### Which thickness of a film with (11-20) faces gives LiGaSe2 (R3m) the electron affinity we want?

The task is to find the thickness of a film with (11-20) faces at which LiGaSe2 (R3m) has an electron affinity of 4.652 eV, within 0.050 eV. I use optB88-vdW in SIESTA for the calculations. All calculations start from structures relaxed with another method, PBE. Keep in mind that the calculations cover just 4.1, 6.1, 8.1 and 10.1 Å. Values in between were not computed.

The first calculation is at 6.1 Å. It gives 4.426 eV.
The value is below the target. With a single run I cannot tell the direction, so I try 10.1 Å next and get 4.654 eV.
This is within the tolerance of the target, so I stop here after two runs.